Using PBE in VASP 6.6.1, we search for the biaxial strain in the (010) plane at which the volume per atom of NaLiCu2O4 (P-1) equals 11.02 Å³, give or take 0.01 Å³. Calculations are available only at 0, +0.5, +1 and +1.5 %, so the answer has to be one of these settings.

A first calculation at +1 % yields 11.17 Å³. Because stretching a crystal usually gives it more volume and the current value is too high, the search moves to +0.5 %. The result there is 11.10 Å³.

From a straight line through the two latest points, the target should lie at roughly −0.07 %. A run at 0 %, the nearest setting to this, yields 11.03 Å³. Since this is within the tolerance of the target value, the search is complete after three runs.